## Finding the strain along [110] under uniaxial stress that gives GaCuS2 (I-42d) a chosen mean nearest-neighbour distance

At which strain along [110] under uniaxial stress does the mean nearest-neighbour distance of GaCuS2 (I-42d) come to 2.2776 Å? The tolerance is 0.0006 Å. To answer this, I ran HISS+SOC calculations in the unnamed code. The calculations can only be done at -3, -2, -1 and 0 %.

The search begins at 0 %. Here the result is 2.2862 Å. So far the result is too high. Since stretching a crystal usually moves its atoms apart, the next setting should be -1 %. The run with -1 % gives 2.2818 Å. A straight line through the last two runs reaches the target at about -2.0 %. The nearest available setting is -2 %. It gives 2.2778 Å. This is within the tolerance. The search is complete.